This study searches among 10 films that contain silicon for one with an ionisation energy of 6.72 eV, to within 0.10 eV, calculating candidates one by one with PBE in CP2K 2026.2. Before these calculations, all structures were relaxed with PBEsol.

Earlier calculations provide the band gap for every candidate. These values are collected in the following table.

```
candidate          crystal structure                    film  band gap (eV)
SrCaSi(010)                     Pnma                   9.8 Å            0.3
HfSiC2(11-20)                    R3m                   8.2 Å            0.8
LaNbSi2O8(100)                 I-4m2                   6.9 Å            2.5
Si3GeC2(100)                    Imm2                   9.4 Å            0.6
SrCaAl4Si4(11-20)                  –  8 Å, Sr at the surface            0.4
SiGe5C2(11-20)                  P3m1                   7.2 Å            0.3
TiSiC2(11-20)                 P6_3mc                   8.1 Å            0.6
Sc2Si2O7(110)                   C2/m                  10.2 Å            4.2
Mg4SiGe(11-20)                  R-3m                  11.2 Å            0.2
SiGe2(11-20)                    P3m1         7.9 Å, H-capped            1.2
```

Earlier results for films that contain silicon show that those with a larger band gap mostly have a higher ionisation energy. This trend guides the choice of the next candidate.

We begin with Mg4SiGe(11-20), for which the calculation gives 3.95 eV.

The result lies below the target, so the next choice is SiGe2(11-20), with a larger band gap of 1.2 eV. This gives 4.52 eV.

To raise the value toward the target, we move to a larger band gap with LaNbSi2O8(100), whose band gap is 2.5 eV. Its result is 7.29 eV.

In total the search used three runs. By the results obtained and the rule that steered the choice of candidates, the crystal being sought should have a band gap somewhere between 1.2 eV and 2.5 eV. Since none of the remaining candidates lies in this range, the search ends without finding one. Among the results, LaNbSi2O8(100) came closest with 7.29 eV.